Among 12 crystals of two elements, we look for one with a maximum atomic spin moment of 1.454 μB within 0.050 μB. The maximum atomic spin moment is calculated for one candidate at a time with PBEsol in Quantum ESPRESSO.

The density of states near the Fermi level of each candidate is known from earlier calculations. The values are listed below.

| candidate | DOS within 0.2 eV of the Fermi level (states/eV per atom) |
|---|---|
| CoIr2 (CdI2 type) | 1.06 |
| TaFe2 (cubic Laves) | 1.29 |
| CoCu4 (R-3m) | 0.57 |
| Ni3Ir (Pmm2) | 1.61 |
| ZrMn2 (cubic Laves) | 1.09 |
| CoCu5 (P2/m) | 0.56 |
| NiPd (P-3m1) | 1.93 |
| NiPd (Pmmn) | 1.56 |
| MnSi (P6_3/mmc) | 0.89 |
| Co2Ni (P4/nmm) | 1.08 |
| MnFe4 (I4/mmm) | 0.98 |
| NiPd (CsCl type) | 1.50 |

The choice of candidates is guided by earlier results for crystals of two elements. In these, the maximum atomic spin moment is mostly smaller when the density of states near the Fermi level is higher.

The first calculation, for Co2Ni, gives 1.738 μB. The value lies above the target. The next choice is TaFe2, with a higher density of states near the Fermi level of 1.29 states/eV per atom. It gives 1.430 μB. This value is within the tolerance. The search ends with this crystal, after two runs.